Calculations with PBE in Quantum ESPRESSO are used to find a suitable thickness of a film with (001) faces for CsCl (rock salt). The target is a band gap of 4.727 eV. The tolerance is 0.007 eV. The crystal structures were relaxed beforehand with PBEsol. The available settings are limited to 3.5, 6.9, 10.4 and 13.8 Å.

The search starts at 6.9 Å. The result is 4.698 eV. Since the value is too low, the setting has to change. Which way to change it is unknown after one run. The run at 13.8 Å gives 4.748 eV. The target lies between the results at 6.9 Å and 13.8 Å. The next run is at 10.4 Å, between these two settings. It gives 4.731 eV. This meets the tolerance. The workflow ends the search.